The minimum direct gap of Al2O3 (R-3c) should reach 5.5 eV, within 0.1 eV. The biaxial strain in the (0001) plane needed for this is found from PBE+D3(BJ) calculations in CP2K. Calculations are available only at the following settings: -2, -1, 0, +1 and +2 %.

The first run, at 0 %, gives 6.1 eV. A second run is needed to find the direction, since the value is too high. At +1 % it gives 5.8 eV. Drawing a straight line through the last two results puts the target near +2.0 %. At +2 %, the nearest setting, the value is 5.5 eV. With this value inside the tolerance, the search is complete after three runs.